### Which of the crystals of space group P3m1 reaches the wanted maximum zone-centre phonon frequency without LO shift

The goal is to find, among 11 crystals of space group P3m1, one with a maximum zone-centre phonon frequency without LO shift of 609.55 cm⁻¹ ± 20.00 cm⁻¹. Each candidate is calculated with r2SCAN+rVV10 in the unnamed code. Known values of mean nearest-neighbour distance from earlier calculations are collected here for all candidates.

| candidate | mean nearest-neighbour distance (Å) |
|---|---|
| HfZnGe2O5 | 2.007 |
| In4Se3S | 2.613 |
| SnPBr | 2.684 |
| CdPbS2 | 2.601 |
| AlInBN3 | 1.753 |
| MgCdS2 | 2.469 |
| Cd2AsI | 2.667 |
| SnSbBr | 2.940 |
| SnAsBr | 2.760 |
| HgGeS | 2.747 |
| SnBiBr | 3.098 |

The choice of candidate follows a trend seen in earlier results for crystals of space group P3m1: a larger mean nearest-neighbour distance mostly comes with a lower maximum zone-centre phonon frequency without LO shift. The first candidate is SnSbBr, with a maximum zone-centre phonon frequency without LO shift of 172.47 cm⁻¹. That is too low, so a crystal with a smaller mean nearest-neighbour distance comes next: MgCdS2, with a mean nearest-neighbour distance of 2.469 Å. It gives 334.64 cm⁻¹. The value falls short. HfZnGe2O5, with a smaller mean nearest-neighbour distance of 2.007 Å, is tried next and gives 603.29 cm⁻¹. It is the crystal that was looked for, found after three runs.